Here we search for the biaxial strain in the (0001) plane that gives Si3Ge3N8 (P-6) a volume per atom of 11.593 Å³, within 0.030 Å³, using PET-OMAD-S in UPET 0.3.1. Only the settings -1.2, 0, +1.2 and +2.4 % are available for runs.

The first run, at 0 %, gives 11.380 Å³.

The current value is too low. Since stretching a crystal usually gives it more volume, we choose +2.4 %, and the result is 11.813 Å³.

Draw a straight line through the last two results: it hits the target near +1.2 %. The nearest setting we can use is +1.2 %, and it gives 11.591 Å³.

This meets the target within the tolerance, and the search ends.